Using PBE in VASP 6.6.1, I searched for the strain along [010] under uniaxial stress that brings the effective hole mass of SrSnO3 (Pnma) to 2.131 mₑ, within 0.007 mₑ. The available settings are -1, 0, +1 and +2 %. No runs are possible between or beyond these values.

My first run was at 0 %. It gave 2.012 mₑ. The value is too low, and one run alone does not show the direction. A second run at +2 % gave 2.132 mₑ. Since this lies within the tolerance, no further runs were needed. The search took two runs in total.